### Biaxial strain in the (100) plane as a means of setting the volume per atom of Zr2TiNiSi4 (Pm)

Using VASP 6.6.1 at the PBE level, we search for the biaxial strain in the (100) plane at which Zr2TiNiSi4 (Pm) attains a volume per atom of 15.42 Å³, to within 0.03 Å³. No settings other than -4.5, -3, -1.5 and 0 % were included in the calculations.

The search begins at 0 %, where the value is 15.63 Å³. The present value is too high. Because stretching a crystal usually gives it more volume, the appropriate next setting is -3 %, and this yields 15.17 Å³. From a linear estimate through the last two points, the target should lie at roughly -1.4 %. At -1.5 %, the closest available setting, we obtain 15.40 Å³. The result agrees with 15.42 Å³ to within the tolerance, so the search ends here, after three runs in total.